This search covers 12 crystals of space group P4mm that contain platinum. The aim is a density of states near the Fermi level of 0.507 states/eV per atom, within 0.050 states/eV per atom, calculated with LDA in SIESTA 5.4.2, one crystal after another. We take structures that were relaxed beforehand with PBEsol, not with the method of these calculations. For guidance we list the known mean atomic mass of each candidate:

```
candidate   mean atomic mass (u)
Fe2Co3Pt3                 109.22
Mn3CoNiPt                  79.59
Co3NiCu5Pt                 74.83
Al3CoPtIr                  87.86
Co3Cu3Pt2                  94.70
Ni3PdPt4                  132.85
Al3NiPtRh                  72.94
MnNi3Pt4                  126.42
Al3CoNiPt                  65.61
NiPtSiGe                   88.62
FeNi3Pt4                  126.53
CoNi3Pt4                  126.92
```

The choice follows a trend from earlier results: in crystals of space group P4mm that contain platinum, the mean atomic mass and density of states near the Fermi level mostly rise together, so a higher mean atomic mass points to a higher density of states near the Fermi level. Starting candidate Co3NiCu5Pt. Result: 1.123 states/eV per atom. Above target, so a lower mean atomic mass is next: Al3CoNiPt (65.61 u) gives 0.498 states/eV per atom. This crystal fits 0.507 states/eV per atom, so the search closes after two runs.